The question was which of 11 crystals that contain iron had a density of 7.8 g/cm³, within 0.2 g/cm³. It was answered by PBEsol calculations in the unnamed plane-wave code, one candidate after another. The mean atomic mass of every candidate was already known and is listed below.

| candidate | structure | mean atomic mass (u) |
|---|---|---|
| BiFeO3 | P4mm | 62.6 |
| Ca2FeH6 | Fm-3m | 15.8 |
| Fe2B | I4/mcm | 40.8 |
| CaFe2As2 | I4/mmm | 60.3 |
| TiFe | CsCl type | 51.9 |
| Fe3Pt | Cu3Au type | 90.7 |
| LaFeO3 | R-3 | 48.6 |
| FeSi2 | P4/mmm | 37.3 |
| FeRuS4 | P2_1/c | 47.5 |
| FeAs | CsCl type | 65.4 |
| HfZrFe4 | F-43m | 82.2 |

Among crystals that contain iron, a higher mean atomic mass mostly went with a higher density in earlier results, and the search made use of this.

The search began with CaFe2As2, whose density came out as 6.4 g/cm³. The result was below the target, and the next candidate was chosen with a higher mean atomic mass. This was BiFeO3 (62.6 u), which gave 7.9 g/cm³. This was the crystal that had been looked for, and the search ended after two runs.